**Target volume per atom for VMo4Si10 (I4/mmm): search over the pressure**

This section finds the pressure that gives VMo4Si10 (I4/mmm) a volume per atom of 12.96 Å³. The tolerance is 0.02 Å³. PBEsol calculations in Quantum ESPRESSO are used. Runs are possible only at 0, 2.5, 5 and 7.5 GPa.

A first calculation at 5 GPa yields 12.81 Å³. So far the value is too low. We know that pressure lowers the volume per atom. The search therefore moves to 0 GPa and obtains 13.11 Å³. Drawing a straight line through the last two results gives about 2.5 GPa. At 2.5 GPa, the nearest setting, the result is 12.95 Å³. The target is met within the tolerance, and the search is complete.